The strain along [001] under uniaxial stress is sought at which the minimum direct gap of Al2Ga2GeO8 (C2/m) comes to 2.98 eV (tolerance 0.01 eV). Method: PBEsol in Quantum ESPRESSO. The search is restricted to the settings -1, 0, +1 and +2 %.

A first run at 0 % yields 3.08 eV. This is too high. To find the direction, a second run at +1 % gives 3.03 eV. A linear estimate puts the target at about +2.0 %, so +2 % is next and gives 2.99 eV. This is within the tolerance of the target, so the search ends.